For Sc2O3 (R-3) I look for the share of Sc replaced by Ga at which the mean nearest-neighbour distance comes to 2.0527 Å, within 0.0070 Å, using MACE-MPA-0 calculations in MACE. I can only run the calculation at 0, 25, 50, 75 and 100 %, so I will restrict the search to these settings.

Starting at 100 %, I find 1.9356 Å. Since the first run sat at the edge of the range and fell short, I can only move in one direction. I take 75 % and obtain 1.9846 Å. The linear estimate from the last two runs is about 40 %. The nearest setting I can use is 50 %, and there I obtain 2.0206 Å. If the value changed linearly, the target would be reached at about 28 %. The closest available setting is 25 %. It gives 2.0532 Å. That meets the target 2.0527 Å within the tolerance, and I stop.